Goal: find, among 10 crystals that contain zinc, a crystal whose longitudinal speed of sound is within 0.10 km/s of 5.26 km/s. The longitudinal speed of sound of each candidate is calculated separately with PET-OMat-S in UPET. For each candidate, the volume per atom is known from earlier calculations:

\begin{tabular}{lrr}
\hline
candidate & structure & volume per atom (Å³) \\
\hline
ZnHg2Te2S & P3m1 & 31.19 \\
Zn4SnS5 & R3m & 21.46 \\
ZnSe & P4\_2/mnm & 24.87 \\
ZnSnSeS & P4/mmm & 22.19 \\
ZnS & wurtzite & 20.23 \\
K3ZnHg2Sb3 & R32 & 35.42 \\
TiZnO3 & R-3 & 10.70 \\
Zn5TeSeS3 & Imm2 & 22.60 \\
ZnCdAs4 & F222 & 24.45 \\
Mg14ZnIn & Amm2 & 22.25 \\
\hline
\end{tabular}

Within crystals that contain zinc, earlier results link a larger volume per atom to a lower longitudinal speed of sound in most cases. Candidates are chosen with this in mind.

For ZnSe, the first candidate, the longitudinal speed of sound comes out at 4.01 km/s.

Since the value is below the target, the next candidate has a smaller volume per atom: ZnS at 20.23 Å³, giving 5.47 km/s.

A linear estimate from the last two results points to a volume per atom near 20.90 Å³. The closest remaining candidate is Zn4SnS5, at 21.46 Å³, with 4.88 km/s.

With three runs completed, the results and the guiding rule narrow the volume per atom of the wanted crystal to the range from 20.23 Å³ to 21.46 Å³. The candidate list contains no untried crystal in this range, so the search ends here. The nearest result was 5.47 km/s, for ZnS.